This entry determines, by PBEsol calculations in the unnamed plane-wave code, the uniaxial strain along x at which CdGa2Te4 (I-4) attains a band gap of 1.10 eV within 0.01 eV. I can only run calculations at the following settings: -3, -2.25, -1.5, -0.75 and 0 %.

I start at 0 % and obtain 1.13 eV. I began at an extreme setting, and the value came out too high. That leaves the settings on a single side, and of these I take -0.75 % next. The result is 1.09 eV. The result falls inside the tolerance, and I stop the search at this point. By interpolating between the runs I estimate that exactly 1.10 eV is reached at about -0.562 %.